**Effect of pressure on the volume per atom of MgZn2O3 (P-3m1)**

The target is a volume per atom of 9.037 Å³ for MgZn2O3 (P-3m1), within 0.030 Å³. To find the pressure that gives it, runs with PET-MAD-S 1.6 in UPET 0.3.1 were made. At present, runs can be set up at 0, 3, 6, 9 and 12 GPa only.

Starting at 6 GPa, the calculation yields 9.284 Å³. It is known that pressure lowers the volume per atom. As the current value is too high, the next setting is 9 GPa, and it gives 9.149 Å³.

Drawing a straight line through the last two results puts the target near 11.5 GPa, so the next run is at 12 GPa. It gives 9.023 Å³. The target of 9.037 Å³ is met within the tolerance, and no further runs are needed.